**Finding the strain along [0001] under uniaxial stress that gives Ta2NbC3 (P-6m2) a chosen volume per atom**

Using r2SCAN in GPAW 26.7.0, we look for the strain along [0001] under uniaxial stress at which Ta2NbC3 (P-6m2) has a volume per atom of 12.98 Å³, give or take 0.01 Å³. Calculations are available only at the following settings: -3, -2, -1 and 0 %.

At 0 %, the first calculation gives 13.06 Å³.

The next run uses −1 %. It was chosen because the value so far is too high and because stretching a crystal usually gives it more volume. The result is 12.99 Å³. The result is within the tolerance, which ends the search.